# Identification of a crystal with a given band gap among crystals of space group Cmcm

It was to be determined which of 11 crystals of space group Cmcm has a band gap of 1.351 eV within 0.200 eV. Candidates were calculated one after the other using VASP 6.6.1 at the SCAN level. The crystal structures had been relaxed beforehand with PBEsol.

The mean atomic mass was available for every candidate in advance and is tabulated below.

| candidate | mean atomic mass (u) |
|---|---|
| NaIO2F2 | 36.6 |
| HfSi | 103.3 |
| LiH2ClO | 12.1 |
| HfPt | 186.8 |
| MgAs2O5 | 31.8 |
| Ag2S | 82.6 |
| Cs2PbO3 | 86.8 |
| SnS | 75.4 |
| Na2Si2Se5 | 55.2 |
| AlFeCo2 | 50.2 |
| AgAuTe | 144.1 |

For crystals of space group Cmcm, it was found earlier that the band gap is mostly smaller where the mean atomic mass is higher. This trend is used in selecting candidates.

The calculations began with NaIO2F2, whose band gap came out as 4.532 eV. A result above the target was obtained, so HfSi was selected, having a higher mean atomic mass of 103.3 u. The calculation gave 0.000 eV. A linear estimate from the last two results placed the target at a mean atomic mass of about 83.4 u. The nearest candidate left was Ag2S (82.6 u), which gave 1.383 eV. This crystal meets the tolerance and is recorded as the result of the search, which required three runs.